### A search among crystals that contain silver for a target Sommerfeld coefficient

Which of 10 crystals that contain silver has a Sommerfeld coefficient of 2.7 mJ/(K²·mol of atoms), within a tolerance of 0.2 mJ/(K²·mol of atoms)? To answer this, the Sommerfeld coefficient of individual candidates is calculated in turn with PBEsol+DMFT in w2dynamics 1.1.5 on the bands of Quantum ESPRESSO 7.5. The crystal structures used in these calculations had previously been relaxed with r2SCAN. The calculations assume a paramagnet at 600 K. Values of the maximum instantaneous d-shell moment, obtained in earlier calculations, are available for all candidates and are given below.

```
candidate,structure,max. instantaneous moment of a d shell (μB)
NbAl5AgW2,Fmm2,1.74
AlNi2AgTe4,I-42m,1.03
Al2NiAg,Heusler,0.92
AgPtMo2,Pmm2,1.78
TiAg3,P6_3/mmc,1.89
Ti3Ag5,Amm2,1.91
AgAuPdSn2,P3m1,0.68
NbCo2Ag,Heusler,1.75
AgRu,CsCl type,1.70
TiAlAg2,P4/mmm,1.77
```

The choice of candidates draws on earlier results for crystals that contain silver, which indicate that a larger maximum instantaneous d-shell moment mostly goes together with a larger Sommerfeld coefficient. As the first candidate, AgAuPdSn2 is calculated, yielding a Sommerfeld coefficient of 0.7 mJ/(K²·mol of atoms). Since the result falls short of the target, the next candidate is chosen with a larger maximum instantaneous d-shell moment. This is AlNi2AgTe4, with a maximum instantaneous d-shell moment of 1.03 μB, and its calculation yields 2.7 mJ/(K²·mol of atoms). As this value is within the tolerance of the target, the search is concluded, and this crystal is the one sought.